Search over biaxial strain in the (100) plane for a target band gap of Na4BrCl3 (I4/mmm)

The question was at which biaxial strain in the (100) plane the band gap of Na4BrCl3 (I4/mmm) reached 4.63 eV, within 0.01 eV. I answered it with calculations using PBE in Quantum ESPRESSO 7.5. Only the settings -0.75, 0, +0.75 and +1.5 % were available for runs, so I could not check anything in between.

My first run was at 0 %. It gave 4.67 eV.

The value was above the target, but a single run gave no direction, so I tried +0.75 % as well. That gave 4.63 eV.

With that run inside the tolerance, the search was complete after two runs.